At which pressure does the mean nearest-neighbour distance of TaNbSiC (R3m) come to 2.3101 Å, within 0.0020 Å? We answer this with calculations using PET-OMat-S in UPET 0.3.1. Only the settings 0, 2.5, 5 and 10 GPa were available for the calculations.

We start at 0 GPa, which gives 2.3259 Å. The value so far is too high. Since pressure usually brings the atoms closer together, the next setting should lie on the side that corrects this, so we try 5 GPa, which gives 2.3089 Å. Since the result now agrees with the target within the tolerance, no further runs are needed. If we interpolate between the runs, a value of exactly 2.3101 Å would lie near 4.65 GPa.